## Selecting among crystals of space group P3m1 by maximum zone-centre phonon frequency without LO shift

A maximum zone-centre phonon frequency without LO shift of 936 cm⁻¹, to within 20 cm⁻¹, is sought among 13 crystals of space group P3m1. Each candidate in turn is calculated with rigid-ion Morse in LAMMPS.

For each candidate, the volume per atom is already known from previous calculations and is tabulated below.

| candidate | volume per atom (Å³) |
|---|---|
| Mg4GeSnO8 | 11.94 |
| Zn4SiGeO8 | 10.72 |
| CaZn5O6 | 12.65 |
| Mg5CoO6 | 12.05 |
| Si3SnO8 | 19.63 |
| MgCo7O8 | 11.99 |
| BaSrCaMgGe2O8 | 14.01 |
| ZrSi2SnO8 | 23.08 |
| CaZn3O4 | 13.18 |
| CaZn2O3 | 13.75 |
| Mg4TiSiO8 | 11.31 |
| SiGe2SnO8 | 21.63 |
| SiSn3O8 | 25.56 |

In earlier results for crystals of space group P3m1, a higher maximum zone-centre phonon frequency without LO shift was mostly found where the volume per atom was larger. This relation, limited to crystals of space group P3m1, is used to select candidates.

The first calculation, for Mg5CoO6, yields 684 cm⁻¹. The result is below the target, which points to a crystal with a larger volume per atom. Si3SnO8, whose volume per atom is 19.63 Å³, gives 1134 cm⁻¹. This is too high, so the next candidate has a smaller volume per atom: CaZn2O3, with 13.75 Å³. It gives 705 cm⁻¹. The value is too low. A crystal with a larger volume per atom is taken next, BaSrCaMgGe2O8 (14.01 Å³), and gives 949 cm⁻¹. The search therefore ends here, after four runs, with this crystal as the answer.